# Selecting a crystal with a target electron affinity from films that contain aluminium

From 11 films that contain aluminium, a crystal with an electron affinity of 2.846 eV, within 0.100 eV, was sought. Each candidate was calculated individually with r2SCAN in VASP. Structural relaxation had been carried out beforehand with PBE, and those structures were used without change. Values of the band gap from earlier calculations are given for all candidates in the table that follows.

| candidate | crystal structure | film | band gap (eV) |
|---|---|---|---|
| AlGa2In2P5(11-20) | R3m | 6.0 Å | 0.9 |
| Al2Ga2InAs5(010) | Cm | 4.1 Å | 2.1 |
| GaAlSb2(11-20) | R3m | 4.4 Å | 1.4 |
| ScAlGaN3(010) | Imm2 | 8.8 Å | 2.4 |
| Sc2Al5Ga3N10(11-20) | – | 8 Å, Sc at the surface | 2.7 |
| Al2InSb3(11-20) | P3m1 | 9.0 Å | 1.1 |
| AlSb(110) | zinc blende | 11.0 Å | 0.8 |
| Al4AsP3(11-20) | R3m | 9.8 Å | 1.2 |
| AlIn4As3P2(11-20) | R3m | 8.5 Å | 1.4 |
| YAl2N3(10-10) | P-3m1 | 13.4 Å | 0.6 |
| Al4Bi2SbP(11-20) | P3m1 | 6.5 Å | 0.5 |

For films that contain aluminium, previous results indicated that a larger band gap was mostly accompanied by a smaller electron affinity. This trend was used to choose the next candidate. A first calculation for AlGa2In2P5(11-20) yielded an electron affinity of 4.764 eV. The value was above the target. A crystal with a larger band gap, Al2Ga2InAs5(010) at 2.1 eV, was calculated next and yielded 3.563 eV. The next candidate, Sc2Al5Ga3N10(11-20), was chosen for its larger band gap of 2.7 eV, because the previous value was too high. It gave 1.804 eV. A linear estimate from the two most recent results put the target near a band gap of 2.3 eV. The closest remaining candidate was ScAlGaN3(010), with 2.4 eV, which yielded 2.284 eV. No further candidate was calculated. Taken together, the results and the search rule indicated band gap between 2.1 eV and 2.4 eV for the wanted crystal, yet no untried candidate had a value there. Of all the results, that of ScAlGaN3(010) came closest, with 2.284 eV.